The search covers 13 films with (0001) faces, and ends when a candidate with a work function of 4.33 eV, within 0.04 eV, is found. Each PBEsol calculation is done in Quantum ESPRESSO. Previously calculated values of the mean nearest-neighbour distance are as follows for each candidate.

| candidate | crystal structure | film | mean nearest-neighbour distance (Å) |
|---|---|---|---|
| YZr(0001) | – | 11 Å, Zr at the surface | 3.184 |
| ScCd3(0001) | P6_3/mmc | 4.8 Å | 2.933 |
| Co3Ru(0001) | P6_3/mmc | 4.0 Å | 2.413 |
| TlMo3Te3(0001) | P6_3/m | 6.8 Å | 2.762 |
| Pb(0001) | hcp | 17.5 Å | 3.411 |
| La(0001) | P6_3/mmc | 14.7 Å | 3.546 |
| Zr3Ti2(0001) | – | 13 Å, Ti at the surface | 2.941 |
| Al2Ni9Ge(0001) | P-3m1 | 6.1 Å | 2.451 |
| WPb2(0001) | P6_222 | 10.1 Å | 2.833 |
| Mo6SiSn(0001) | – | 9 Å, Si at the surface | 2.638 |
| Tc(0001) | hcp | 8.8 Å | 2.567 |
| WSi2(0001) | P6_222 | 11.0 Å | 2.496 |
| MoSi2(0001) | P6_222 | 10.9 Å | 2.494 |

In earlier results for films with (0001) faces, those with a larger mean nearest-neighbour distance have mostly had a smaller work function. This trend, which holds for films with (0001) faces, is used to guide the choice. Starting with Zr3Ti2(0001), the result is 3.99 eV. Since this lies below the target, the next candidate is Mo6SiSn(0001), with a smaller mean nearest-neighbour distance of 2.638 Å. It gives 4.82 eV. The last two results, joined by a straight line, reach the target at a mean nearest-neighbour distance of approximately 2.817 Å. The next candidate is therefore WPb2(0001) (2.833 Å), giving 4.24 eV. A linear estimate from the last two results points to a mean nearest-neighbour distance of roughly 2.803 Å. The closest remaining candidate is TlMo3Te3(0001), at 2.762 Å, which gives 4.35 eV. That matches the target of 4.33 eV, and the search stops after four runs.